At which pressure does B6P (R-3m) have a maximum zone-centre phonon frequency without LO shift of 1073.4 cm⁻¹, to within 2.0 cm⁻¹? We address this with PET-OMat-S calculations in UPET. Calculations could be carried out at 0, 1.5, 3 and 6 GPa and at no other settings.

At 1.5 GPa, the calculation yields 1043.5 cm⁻¹. This is too low. One run does not show which direction to go, so a second run is made at 6 GPa. It gives 1074.7 cm⁻¹.

The result falls within the tolerance. In total, the search took two runs. An interpolation between the runs places an exact value of 1073.4 cm⁻¹ near 5.81 GPa.